**Searching among crystals of space group Cm for a prescribed band gap**

Which of 10 crystals of space group Cm has a band gap of 0.49 eV, within 0.06 eV, is examined here with LDA in PySCF 2.15.1, the band gap being calculated for one candidate at a time. The calculations were carried out on structures that had already been relaxed with r2SCAN. The mean atomic mass is already known for each candidate and is listed in the following table.

```json
[
  {"candidate": "Al2InBiP2", "mean atomic mass (u)": 73.29},
  {"candidate": "Ge2TeSe", "mean atomic mass (u)": 87.96},
  {"candidate": "Cd2Bi2S4IBr", "mean atomic mass (u)": 97.78},
  {"candidate": "AlIn3As4", "mean atomic mass (u)": 83.89},
  {"candidate": "Al2InSbP2", "mean atomic mass (u)": 58.75},
  {"candidate": "GaBP2", "mean atomic mass (u)": 35.62},
  {"candidate": "Ge2Sn2Te3Se", "mean atomic mass (u)": 105.56},
  {"candidate": "Ge2Sn3", "mean atomic mass (u)": 100.28},
  {"candidate": "Ge4Sn3Te6Se", "mean atomic mass (u)": 106.52},
  {"candidate": "Al2InAsP2", "mean atomic mass (u)": 50.94}
]
```

Among crystals of space group Cm, a higher mean atomic mass has been found in earlier results to go mostly with a smaller band gap, and the selection was guided accordingly. For Ge4Sn3Te6Se, the first crystal calculated, the band gap comes out as 0.39 eV. The result lies below the target. Accordingly, Ge2Sn3, whose mean atomic mass of 100.28 u is lower, is calculated next and gives 0.00 eV. Contrary to expectation, the calculation of Ge2Sn3 moves the result away from the target. The mean atomic mass is thus not all that counts, and the search is continued. To raise the result, a crystal with a lower mean atomic mass is selected: Al2InBiP2 (73.29 u). Its calculation yields 0.45 eV. This crystal meets the target within the tolerance and is thus the one being looked for.